We look for a crystal with a maximum zone-centre phonon frequency without LO shift of 295.22 cm⁻¹, allowing 20.00 cm⁻¹. There are 12 candidates, all crystals of space group P4/nmm. The calculations use PBE in VASP, one candidate at a time. Earlier calculations provide the mean nearest-neighbour distance. The table shows it for each candidate.

| candidate | mean nearest-neighbour distance (Å) |
|---|---|
| LiBeP | 2.34 |
| LuTiSi | 2.77 |
| SrAgOF | 2.50 |
| ZrHfN2 | 2.26 |
| NaCuSe | 2.71 |
| YTiSi | 2.79 |
| LaClO | 2.66 |
| TaCu | 2.66 |
| NaZnAs | 2.77 |
| ScClO | 2.37 |
| KMgSb | 3.18 |
| InBi | 3.16 |

We choose by mean nearest-neighbour distance. For crystals of space group P4/nmm, a larger mean nearest-neighbour distance has mostly gone with a lower maximum zone-centre phonon frequency without LO shift.

KMgSb is calculated first. Its maximum zone-centre phonon frequency without LO shift is 259.63 cm⁻¹. That is too low. So a crystal with a smaller mean nearest-neighbour distance is next: YTiSi, with 2.79 Å. It gives 292.00 cm⁻¹. This crystal fits. The search stops here.